Which of 11 crystals that contain tantalum has a minimum direct gap of 3.65 eV, within 0.09 eV, is determined by calculating the minimum direct gap for one candidate at a time with LDA in Quantum ESPRESSO. Values of volume per atom from earlier calculations are available for all candidates. They are given below.

```
candidate          structure  volume per atom (Å³)
Li7TaS6                   R3                 16.10
Li2TaNbO6                R-3                 10.25
TaBO4               I4_1/amd                  8.65
TaBiC2                   R3m                 18.26
LaTaO4                P2_1/c                 13.09
CsTaO3      cubic perovskite                 13.41
TaAlO4                 P-4m2                  9.52
Na3TaO8                I-42m                 11.49
TaAg3Sb2O9             P-3m1                 11.82
TaInO4                 P-4m2                 10.80
KTaO3       cubic perovskite                 12.37
```

A trend is known from earlier results for crystals that contain tantalum: a larger volume per atom mostly goes with a smaller minimum direct gap. It is applied here to guide the choice. A value of 1.28 eV is calculated for the first candidate, TaBiC2. With the result too low, TaInO4 is calculated next, as its volume per atom of 10.80 Å³ is smaller. The value obtained is 3.13 eV. From a straight line through the two most recent points, a volume per atom of about 8.70 Å³ is expected to meet the target. Among those left, TaBO4 (8.65 Å³) is nearest, and its result is 3.68 eV. This result is close enough to 3.65 eV, and the crystal is taken as the one sought. In total, three runs were made.